Finding the pressure at which Ti2VCu3 (P3m1) reaches a target lattice parameter c

The aim is to find the pressure at which Ti2VCu3 (P3m1) has a lattice parameter c of 13.308 Å, within 0.008 Å. Each run is an LDA calculation in the unnamed plane-wave code. The available settings are 0, 2, 4, 6 and 8 GPa, and runs at any other setting are not possible.

At 8 GPa, the result is 13.143 Å. The current value is too low. Since pressure usually shortens the lattice parameters, the next run uses 6 GPa, which gives 13.180 Å.

From the last two runs, a linear estimate gives roughly -0.9 GPa. The closest setting that can be used is 0 GPa. It yields 13.307 Å. That meets the target of 13.308 Å. Search complete.